Locating a chosen formation energy among crystals that contain vanadium

The search concerns 13 crystals that contain vanadium, and the goal is a formation energy of -1.391 eV/atom, within 0.100 eV/atom. With PBEsol in ABINIT, the candidates are calculated one at a time. Each candidate's mean atomic mass is known beforehand and appears in the table below.

| candidate | structure | mean atomic mass (u) |
|---|---|---|
| TaVSe5 | I4mm | 90 |
| VAlTe4 | I-4 | 98 |
| TiNbVN3 | P3m1 | 39 |
| TaVN2 | P-3m1 | 65 |
| VWN2 | P-3m1 | 66 |
| YVO4 | I4_1/amd | 34 |
| V5Mo3 | P4/mmm | 68 |
| Y2VPO8 | I-4m2 | 32 |
| Zr3V | Fm-3m | 81 |
| Rb2KVO8 | I-42m | 32 |
| TaVO5 | I4mm | 45 |
| VN | zinc blende | 32 |
| VS | Pnma | 42 |

Among crystals that contain vanadium, a higher mean atomic mass has mostly gone together with a higher formation energy in earlier results, and the search makes use of this. The search starts with VS. Its formation energy is -1.049 eV/atom. This is too high, so a crystal with a lower mean atomic mass comes next: YVO4, with 34 u. It gives -3.110 eV/atom. A linear estimate from the two latest results places the target near a mean atomic mass of 41 u. Among the remaining candidates, TiNbVN3 (39 u) is closest, and its result is -1.454 eV/atom. This crystal is the one sought, and the search ends after three runs.